## A hunt through crystals of space group P2/m for a target density of states near the Fermi level

Out of 12 crystals of space group P2/m, which one comes to a density of states near the Fermi level of 0.56 states/eV per atom, within 0.02 states/eV per atom? We check the candidates one after another with PBE in FLEUR. The structures themselves were not relaxed in these calculations. That step had been done earlier with r2SCAN. What we already know is the mean atomic mass of each crystal:

```
candidate  mean atomic mass (u)
TiTaMo4                     102
ZrWMo2N4                     65
HfTi2MoC4                    52
NbMo3N4                      55
Ti2NbMoC4                    42
TiNbMo4                      87
HfTaNb2N4                    75
WMoN                         98
Ta5Nb                       166
ZrMo3N4                      54
Ta5W3                       182
TiTaNb2C4                    58
```

For crystals of space group P2/m, earlier results show that mean atomic mass and density of states near the Fermi level tend to rise together: a higher mean atomic mass mostly means a higher density of states near the Fermi level. We use this to pick the next candidate. First up is Ta5Nb, and its density of states near the Fermi level is 1.33 states/eV per atom. That is too high, so the next pick has a lower mean atomic mass: Ti2NbMoC4, at 42 u. It gives 0.38 states/eV per atom. A linear estimate from the last two results points to a mean atomic mass near 65 u. Of those still untested, ZrWMo2N4 is closest at 65 u, and it comes out at 0.46 states/eV per atom. A straight line through the last two results puts the target at a mean atomic mass of about 94 u. Of the crystals left, WMoN comes closest, at 98 u, and it gives 0.56 states/eV per atom. That matches the target of 0.56 states/eV per atom, so this crystal is the one the search was after.